The goal is to find, among 15 crystals that contain silicon, one with a density of 2.3 g/cm³ to within 0.1 g/cm³. We compute the density candidate by candidate, using rigid-ion Morse in LAMMPS. Here is the mean atomic mass of each candidate, which is already known:

| candidate | mean atomic mass (u) |
|---|---|
| SnSiO4 (P-42_1m) | 35.13 |
| Si2SnO6 (C2) | 30.10 |
| Zn3SiO5 (R3m) | 33.80 |
| Si2GeSnO8 (P321) | 31.29 |
| Zn4SiGeO8 (I-4) | 35.02 |
| TiZnNi3SiO8 (R3m) | 31.81 |
| ZrSi2GeO8 (C2) | 29.00 |
| Zr2SiGeO8 (Cmmm) | 34.26 |
| SiGeSn2O8 (P2/m) | 38.84 |
| ZrSiSnO6 (P2) | 37.11 |
| SiGe2SnO8 (Cmmm) | 35.00 |
| Zr3SiO8 (C2/m) | 35.81 |
| CaNiSi2O6 (C2/c) | 25.09 |
| Si3SnO8 (P-4m2) | 27.58 |
| ZrSiGeSnO8 (Pm) | 36.55 |

Because earlier results for crystals that contain silicon show a higher mean atomic mass mostly paired with a higher density, the mean atomic mass guides which candidate to try. The search opens with ZrSi2GeO8, with a density of 3.0 g/cm³. That is too high, so a crystal with a lower mean atomic mass comes next: Si3SnO8, with a mean atomic mass of 27.58 u. It gives 2.3 g/cm³. That matches 2.3 g/cm³, so the search ends here after two runs.